### Matching a wanted effective electron mass within crystals that contain nitrogen: a computational search

Which of 11 crystals that contain nitrogen has an effective electron mass of 0.205 mₑ, within 0.010 mₑ? We calculate the effective electron mass one candidate at a time with PBEsol in VASP 6.6.1. Earlier calculations give the band gap of each candidate, listed below.

| candidate | band gap (eV) |
|---|---|
| AlN (zinc blende) | 3.18 |
| YAlGaN3 (I4mm) | 0.76 |
| Ga3In2B3N8 (Pm) | 0.37 |
| Hf4SiGeN8 (C2/m) | 0.86 |
| Y2ScAlInN5 (Imm2) | 0.76 |
| Si5GeN8 (F-43m) | 3.41 |
| HfZnN2 (R-3m) | 1.54 |
| Sc2AlIn2N5 (Imm2) | 1.44 |
| Sc4AlGa2InN8 (Cm) | 0.82 |
| YInN2 (R3m) | 0.69 |
| Sc2GaInN4 (Pm) | 1.61 |

For crystals that contain nitrogen, earlier results suggest that the effective electron mass is mostly larger where the band gap is larger, and the search follows this trend.

1. We start with Si5GeN8, which gives 0.411 mₑ.
2. The result is above the target. Next is Sc2GaInN4, with a smaller band gap of 1.61 eV, giving 0.201 mₑ.

The search ends here, since this crystal is the one that matches 0.205 mₑ.